# Finding the biaxial strain in the (100) plane that gives Fe3CoNi8 (Pmmm) a chosen density

Using EAM in LAMMPS 22 Jul 2025, we determine the biaxial strain in the (100) plane at which Fe3CoNi8 (Pmmm) attains a density of 8.703 g/cm³, to within 0.007 g/cm³. We compute this quantity only at -2.25, -1.5, -0.75 and 0 %.

The first run, at -1.5 %, gives 8.758 g/cm³. With the current value too high, we turn to 0 %, because stretching a crystal usually lowers its density. This run yields 8.664 g/cm³. Drawing a straight line through the two latest results places the target at about -0.62 %. At the nearest setting, -0.75 %, we find 8.707 g/cm³. This run satisfies the tolerance and completes the search.

The table below lists all runs described above in the order in which we performed them.

| strain (%) | density (g/cm³) |
|---|---|
| -1.5 | 8.758 |
| 0 | 8.664 |
| -0.75 | 8.707 |